### Finding a crystal with a target formation energy among crystals of four elements

Our target is a formation energy of -2.999 eV/atom, with a tolerance of 0.100 eV/atom, somewhere among 13 crystals of four elements. We calculate the candidates one by one with SevenNet-0 in SevenNet. The following table gives the volume per atom for each candidate, as obtained in earlier calculations.

| candidate | structure | volume per atom (Å³) |
|---|---|---|
| Mg2ScTaO6 | Pmm2 | 15.232 |
| Rb2CuAuO2 | C2/m | 26.028 |
| ZnAl4CdO8 | Amm2 | 9.379 |
| Al4Ga4P7N | Cm | 19.712 |
| ScAl2GaP4 | P4/mmm | 17.175 |
| BaSc2HfO6 | P4/mmm | 13.146 |
| Na4AuPd3Pb4 | C222 | 23.706 |
| Ca2ScRuO6 | C2/m | 12.325 |
| SnPb2SeS2 | P3m1 | 27.351 |
| NaLaHf2O6 | I-42m | 13.481 |
| Sr2ScNbO6 | P4/mmm | 13.780 |
| Sr2ZrTiS6 | P-3m1 | 24.316 |
| Y3ZnTlP4 | P-43m | 30.222 |

The search is guided by a trend seen in earlier results for crystals of four elements. Those with a larger volume per atom mostly also have a higher formation energy.

Our first calculation, for NaLaHf2O6, gives a formation energy of -3.302 eV/atom.

The result is below the target. We move to a crystal with a larger volume per atom, Mg2ScTaO6 at 15.232 Å³, and obtain -2.724 eV/atom.

The linear estimate from the last two results is a volume per atom of about 14.399 Å³. We take Sr2ScNbO6, the nearest candidate left with 13.780 Å³, and obtain -3.066 eV/atom.

That settles it after three runs: this crystal is the one we were looking for.